**Search over strain along [110] under uniaxial stress for the target volume per atom of YScN2 (P4/mmm)**

At what strain along [110] under uniaxial stress does the volume per atom of YScN2 (P4/mmm) reach 12.77 Å³, within 0.01 Å³? Calculations with PBEsol in VASP were used to find out. Bear in mind that we can only look at -1, 0, +1 and +2 %, since those are the settings for which runs can be done here.

Starting from 0 %, the first result is 12.84 Å³.

The value so far is too high. Since stretching a crystal usually gives it more volume, the next setting to try is -1 %, which gives 12.77 Å³. That meets the target within the tolerance, which ends the search after two runs.